Problem: at which biaxial strain in the (0001) plane does the density of WMoO4 (P-6m2) reach 8.57 g/cm³, to within 0.02 g/cm³? This is answered by calculations with optB88-vdW in SIESTA 5.4.2. The available settings are -3, -2, -1 and 0 %. Runs cannot be performed anywhere else.

At 0 % the result is 8.30 g/cm³.

At present the value is too low. It is known that stretching a crystal usually lowers its density, so the search moves to -2 %. This gives 8.57 g/cm³.

That is close enough to the target, so we stop here.